How the biaxial strain in the (100) plane sets the band gap of ScAl2InN4 (Pm)

The task: find the biaxial strain in the (100) plane at which ScAl2InN4 (Pm) has a band gap of 2.118 eV, give or take 0.010 eV. Calculations with PBEsol, run in VASP, will answer it. Before you choose, check which settings are available. The calculations exist only for 0, +0.5, +1 and +1.5 %.

The first calculation, at 0 %, gives 2.184 eV. The first run already used a setting at the end of the range, and its value came out too high. That leaves only the settings on one side of it, so the next run uses +1 %. It gives 2.057 eV. Using a straight line through the two latest results, the estimate is about +0.52 %. The closest setting we can use is +0.5 %, and it yields 2.123 eV. Since this lies within the tolerance, no further runs are needed.

For reference, here are all the runs from this walkthrough, listed in the order they were carried out.

<table>
<tr><th>strain (%)</th><th>band gap (eV)</th></tr>
<tr><td>0</td><td>2.184</td></tr>
<tr><td>1</td><td>2.057</td></tr>
<tr><td>0.5</td><td>2.123</td></tr>
</table>